# Finding the wanted mean nearest-neighbour distance among crystals of space group Pmmm

This exercise looks for a mean nearest-neighbour distance of 2.7087 Å, within 0.0300 Å, among 12 crystals of space group Pmmm. Candidates are run one after the other with MACE-MPA-0 in MACE.

The following table gives the known mean atomic mass for each candidate.

```
candidate     mean atomic mass (u)
Ti4TaNbAl9Mo                    50
MoTe3O12                        42
MnCoPdPt                       104
Zr3GeO8                         40
MnFeNiCu                        58
BaCaGa4                         76
Si2SnCO8                        26
FeCoNi2                         58
Al8CoNi7                        43
GaCu3                           65
Ba2Hf2SO5                       74
ZrGeO4                          38
```

Earlier results for crystals of space group Pmmm show that those with a higher mean atomic mass mostly have a larger mean nearest-neighbour distance. This guides the choice of the next candidate.

The first candidate is Ba2Hf2SO5. Its mean nearest-neighbour distance comes out as 2.2900 Å. Since the value is below the target, the next choice is MnCoPdPt, whose mean atomic mass is higher at 104 u. The result is 2.6889 Å. The search ends with this crystal, which meets the target after two runs.